A crystal with the wanted formation energy among crystals of space group I4_1md

Here is the search for a formation energy of -1.0428 eV/atom, within 0.1000 eV/atom, among 14 crystals of space group I4_1md. Each candidate was calculated in turn with PBEsol in Quantum ESPRESSO.

The table below collects the mean nearest-neighbour distance of the candidates from earlier calculations.

```
candidate,mean nearest-neighbour distance (Å)
ZrHfO4,2.08
HfSiO4,1.81
TaAlSe4,2.50
RuSiO4,1.80
NbAs,2.61
WP,2.45
RuWO4,1.93
NbP,2.52
ZrNbCN,2.22
TiSiO4,1.79
MgZnF4,2.00
AlIrO4,1.89
TaAlS4,2.36
NbN,2.21
```

For crystals of space group I4_1md, previous results suggest that the mean nearest-neighbour distance and the formation energy mostly rise together. Candidates with a larger mean nearest-neighbour distance should therefore have a higher formation energy, and I chose on that basis.

1. I started with AlIrO4, which gave -1.7763 eV/atom.
2. Too low, so I picked MgZnF4, whose mean nearest-neighbour distance of 2.00 Å is larger. Its result was -2.9210 eV/atom.
3. With MgZnF4, the value went the wrong way despite the rule of thumb. The mean nearest-neighbour distance evidently isn't the whole story. With the result too low, NbP came next because of its larger mean nearest-neighbour distance (2.52 Å). It gave -1.1078 eV/atom.

This one fits, and the search ended after three runs.